Which of these 11 crystals that contain cobalt has a density of 10.582 g/cm³, within 0.200 g/cm³? We find out by running LDA in VASP on one candidate at a time. We already know the mean atomic mass of every candidate, so we list it here:

| candidate | structure | mean atomic mass (u) |
|---|---|---|
| Co3Pd4 | C2/m | 86.1 |
| CoW | Pmma | 121.4 |
| La2CoAuSb4 | P-4m2 | 127.6 |
| CoRh | Fd-3m | 80.9 |
| CaMgCo4S8 | F-43m | 39.8 |
| Co2Si | antifluorite | 48.7 |
| FeCo | P2/c | 57.4 |
| CoNiSi2Ge2 | R-3m | 53.2 |
| Co3Rh | P2_1/m | 69.9 |
| Co4B3 | C2/c | 38.3 |
| CoNi3 | Cu3Au type | 58.8 |

If we look at earlier results for crystals that contain cobalt, a higher mean atomic mass mostly comes with a higher density. We choose the next candidate with that in mind.

1. We begin with CoNi3 and get 9.704 g/cm³.
2. The result is below the target, so we go for a higher mean atomic mass. With Co3Rh, at 69.9 u, we get 10.624 g/cm³.

Here we find it: this is the crystal we are after.